Picking a crystal by minimum direct gap among crystals that contain rubidium

The question is which of 10 crystals that contain rubidium has a minimum direct gap of 3.4 eV, within 0.3 eV. I calculated the minimum direct gap with G0W0@PBE in VASP 6.6.1, one candidate at a time. Structural relaxation was done separately, with r2SCAN, before any of these values were calculated.

Here are the candidates with their known mean atomic mass:

| candidate | structure | mean atomic mass (u) |
|---|---|---|
| Rb2TeBr6 | Fm-3m | 86.4 |
| Rb2NaRhF6 | Fm-3m | 41.1 |
| RbSbF6 | R-3 | 40.2 |
| RbI | CsCl type | 106.2 |
| Rb2TaNbO6 | Pmm2 | 54.1 |
| RbAuSe | Cmcm | 120.5 |
| RbReO4 | I4_1/a | 55.9 |
| Rb2TaNbO6 | Fm-3m | 54.1 |
| Rb2GeF6 | Fm-3m | 39.7 |
| RbPF6 | R-3 | 28.8 |

What helps here is that, in earlier results for crystals that contain rubidium, a higher mean atomic mass has mostly come with a smaller minimum direct gap. So the mean atomic mass can guide which one to check. I started with RbReO4, which gives 7.2 eV. Too high. Moving to a higher mean atomic mass, the next candidate is Rb2TeBr6 (86.4 u), which gives 3.5 eV. This one meets the target of 3.4 eV, so the search ends here after two runs.